# Finding the biaxial strain in the (10-10) plane that gives Al2CuAg (P-6m2) the wanted Fermi velocity

I want to know at which biaxial strain in the (10-10) plane the Fermi velocity of Al2CuAg (P-6m2) comes to 8.85 ×10⁵ m/s, within 0.01 ×10⁵ m/s. To find out, I run r2SCAN+rVV10 calculations in the unnamed plane-wave code. For this question, I am limited to 0, +1, +2 and +3 %.

I start with a run at 0 % and obtain 9.13 ×10⁵ m/s. My first run used a setting at the end of the range, and its value came out too high. Only settings on one side remain, so I try +2 % next, which gives 9.01 ×10⁵ m/s. The last step went the right way but not far enough, so I go further, to +3 %. It gives 8.86 ×10⁵ m/s. This is within the tolerance, so the search ends here.